Here we look for a crystal with an electron affinity of 4.31 eV, within 0.09 eV, among 11 films that contain titanium. One candidate at a time is calculated with PBEsol using Quantum ESPRESSO 7.5.

Since the mean nearest-neighbour distance of each candidate was calculated earlier, we can list it right away:

| candidate | crystal structure | film | mean nearest-neighbour distance (Å) |
|---|---|---|---|
| KTiSe2(11-20) | R3m | 3.7 Å | 2.699 |
| HfTiO4(110) | I4_1/amd | 7.1 Å | 1.866 |
| BaSrTiO4(100) | I4mm | 9.8 Å | 2.125 |
| Sr2ZrTiO6(100) | I4/m | 11.2 Å | 2.042 |
| BaSrZrTiO6(100) | I-4 | 8.6 Å | 2.057 |
| TiO2(001) | C2/m | 6.3 Å | 1.853 |
| KLaTiO4(100) | P4/nmm | 9.5 Å | 2.098 |
| TiNiSi(110) | half-Heusler | 9.8 Å | 2.328 |
| Ti2InN3(10-10) | P-3m1 | 5.3 Å | 1.875 |
| MgTiIn2N4(11-20) | P-6m2 | 5.3 Å | 2.007 |
| Li2TiF6(001) | P4_2/mnm | 4.5 Å | 1.877 |

Among films that contain titanium, those with a larger mean nearest-neighbour distance have mostly shown a smaller electron affinity in earlier results. That rule guides the choice here. The first candidate is KTiSe2(11-20), and its electron affinity comes out as 3.26 eV. That falls short, so the next candidate is TiNiSi(110), with a smaller mean nearest-neighbour distance of 2.328 Å. Its result is 4.15 eV. Because the result is too low, we choose BaSrTiO4(100), whose mean nearest-neighbour distance of 2.125 Å is smaller. Its result is 2.10 eV. Contrary to expectation, BaSrTiO4(100) moved the result away from the target. The mean nearest-neighbour distance alone does not decide the outcome, and the search goes on. Because the result is too low, we choose TiO2(001), whose mean nearest-neighbour distance of 1.853 Å is smaller. Its result is 4.37 eV. This is the crystal we were looking for, so the search is finished.